The question is at which biaxial strain in the (010) plane the mean nearest-neighbour distance of AlGaSbP (Pmm2) reaches 2.4428 Å, within 0.0020 Å. I answered it with PBEsol calculations in VASP. Only -2, -1, 0, +1 and +2 % are available as settings for the runs.

At 0 %, the first calculation gives 2.4625 Å. So far the value is too high. The next setting follows from the fact that stretching a crystal usually moves its atoms apart, which points to -1 %. Its result is 2.4529 Å. Drawing a straight line through the last two results gives roughly -2.1 %. The next run is at -2 %, the nearest available setting, and gives 2.4417 Å. The value is acceptably close to 2.4428 Å, so no further runs are needed.